# Finding the biaxial strain in the (001) plane that gives TiSiO4 (P2) the band gap I want

The aim is to locate the biaxial strain in the (001) plane for which the band gap of TiSiO4 (P2) comes to 3.842 eV within 0.010 eV, using revTPSS in VASP. The crystal structures were relaxed beforehand with PBE. Only 0, +1.2, +2.4 and +3.6 % are available as settings for the runs.

The search begins at 0 %, which gives 4.011 eV. The first run used the setting at the very end of the range, and its result was too high, so the search continued with the settings on the only side left, beginning with +1.2 %. It gave 3.931 eV. From a straight line through the last two runs, the target should be met at around +2.5 %. The closest setting is +2.4 %, and it gives 3.849 eV. That meets the target within the tolerance, so we can stop here.